The work function as a search criterion across films that contain oxygen

Target: a work function of 4.2 eV, within 0.1 eV. Candidates: 11 films that contain oxygen. Method: r2SCAN in the unnamed plane-wave code, one candidate per run.

The table lists the mean nearest-neighbour distance of each candidate, taken from earlier calculations.

```
candidate         crystal structure                     film  mean nearest-neighbour distance (Å)
MgZnO2(100)                    Cmmm                    3.9 Å                                1.910
Mg2Sc6O(111)                  Fm-3m                   15.6 Å                                2.437
MgZn4O5(100)                   C2/m                    8.7 Å                                1.976
Sr2Ca2BiSbO(100)               I4mm                    7.1 Å                                2.737
TiRuO4(010)                    Cmmm                   13.2 Å                                1.909
Ba2CuO3(100)                   Immm                    9.4 Å                                2.138
CoPdO2(10-10)                  R-3m                    5.8 Å                                1.858
La2CoCuO6(11-20)                R-3                    5.5 Å                                1.941
Zr3O2(10-11)                      –  12 Å, Zr at the surface                                2.191
TaMoO4(100)                    Cmmm                   13.9 Å                                1.968
Mg4NiO5(100)                   C2/m                   12.8 Å                                2.006
```

Among films that contain oxygen, those with a larger mean nearest-neighbour distance mostly have a smaller work function, according to earlier results. The search uses this trend. The search begins with Zr3O2(10-11), which gives 2.9 eV. Since the value is too low, we try CoPdO2(10-10). Its mean nearest-neighbour distance of 1.858 Å is smaller. The result is 5.1 eV. A straight line gives about 1.994 Å for the mean nearest-neighbour distance. Among the remaining crystals, Mg4NiO5(100) (2.006 Å) is nearest. The result is 4.2 eV. The result is close enough to 4.2 eV, so this is the crystal looked for.